### Finding a chosen mean nearest-neighbour distance among crystals of space group R3m

The target is a mean nearest-neighbour distance of 2.57 Å, within 0.01 Å. There are 11 crystals of space group R3m to choose from. Candidates are calculated one by one, using PET-OMat-S in UPET.

The mean atomic mass is already available for all candidates. The table gives it.

| candidate | mean atomic mass (u) |
|---|---|
| AlCu3Pt | 83 |
| Si3Sn | 51 |
| Y2Pt2SiTe | 121 |
| GeSn4Te4S | 109 |
| Al4SiC2 | 23 |
| AlGa2InSb4 | 96 |
| Al4CdAs4Te | 65 |
| MgZn3CdTe5 | 97 |
| Al2CuAg2 | 67 |
| MnZnSeS | 58 |
| MnZn4Se5 | 71 |

For crystals of space group R3m, earlier results link two properties. When the mean atomic mass is higher, the mean nearest-neighbour distance is mostly larger. The search follows this trend. First comes Y2Pt2SiTe. Its result is 2.72 Å. The result is above the target. A crystal with a lower mean atomic mass is needed. AlGa2InSb4 has a mean atomic mass of 96 u, and it gives 2.71 Å. This lies above the target. A lower mean atomic mass should help. AlCu3Pt is taken next, with a mean atomic mass of 83 u. The result is 2.57 Å. This crystal meets the target of 2.57 Å. The search is complete.